For K3Sb (Fm-3m), which pressure gives a band gap of 1.085 eV, to within 0.020 eV? Calculations with PBEsol, run in FLEUR, will tell us. The runs are restricted to 0, 0.5, 1 and 1.5 GPa, and no other settings can be used.

The first run, at 0 GPa, gives 0.850 eV. At the extreme setting the value is too low. With no setting further out to try, the search has to continue on the opposite side, and 1 GPa is the next candidate. Its result is 1.088 eV. This result is close enough to the target, so no further runs are needed.